Looking through films that contain iron for a given maximum atomic spin moment

Among 11 films that contain iron, we want the one that reaches a maximum atomic spin moment of 2.48 μB, within 0.03 μB. We compute the maximum atomic spin moment with LDA in Quantum ESPRESSO 7.5, one crystal after another.

The table below collects the mean nearest-neighbour distance of each candidate, as earlier calculations give it.

| candidate | crystal structure | film | mean nearest-neighbour distance (Å) |
|---|---|---|---|
| MnFe2Si(110) | Heusler | 7.7 Å | 2.316 |
| Fe2Au3(111) | – | 12 Å, Fe at the surface | 2.664 |
| Fe4Ni3Ru2(10-10) | – | 10 Å, Ru at the surface | 2.346 |
| Fe2CoCu(110) | Pmmm | 8.0 Å | 2.384 |
| FeB(001) | Pnma | 5.9 Å | 1.872 |
| FeCoNi(100) | Imm2 | 4.8 Å | 2.341 |
| MnFe2Ni(110) | P4/mmm | 3.4 Å | 2.388 |
| Fe3CoNiPd(010) | Amm2 | 7.1 Å | 2.410 |
| Fe2Co(010) | Cmmm | 11.8 Å | 2.372 |
| Al2Fe4Ni3(10-10) | – | 10 Å, Al at the surface | 2.349 |
| FeNi3(111) | Cu3Au type | 6.0 Å | 2.409 |

For films that contain iron, earlier results tell us something useful: when the mean nearest-neighbour distance is larger, the maximum atomic spin moment is mostly larger too. So we let the mean nearest-neighbour distance steer the search.

1. The first candidate is Fe3CoNiPd(010), which gives 2.86 μB.
2. Too high. We move to a smaller mean nearest-neighbour distance and take MnFe2Si(110), whose mean nearest-neighbour distance is 2.316 Å. It gives 2.21 μB.
3. Fitting a straight line to the last two results, we land at a mean nearest-neighbour distance of roughly 2.355 Å. Among those left, Al2Fe4Ni3(10-10) is closest with 2.349 Å, and it gives 2.15 μB.
4. With Al2Fe4Ni3(10-10), we move further from the target instead of closer. So mean nearest-neighbour distance doesn't decide everything, and we go on. Since we're below the target, we try FeNi3(111), with its larger mean nearest-neighbour distance of 2.409 Å. It gives 2.83 μB.
5. A straight line through the last two results puts the target at a mean nearest-neighbour distance of about 2.378 Å. Of the crystals left, Fe2CoCu(110) comes nearest, at 2.384 Å, and gives 2.48 μB.

Here we find it: this is the crystal we are after.